At which share of Fe replaced by Mn does the lattice parameter a of FePd (R-3m) reach 2.724 Å, within 0.001 Å? We answer this with PBE calculations in VASP. Runs can be performed at 0, 6.25, 12.5 and 25 %, but not at any intermediate setting.

The first calculation, at 0 %, yields 2.720 Å.

A value that is too low at an end setting leaves only one direction open. Moving that way, we try 12.5 % next and find 2.734 Å.

A straight line through the last two runs reaches the target at about 3.6 %. The nearest available setting, 6.25 %, gives 2.724 Å.

This matches the target of 2.724 Å within the tolerance, so the search ends.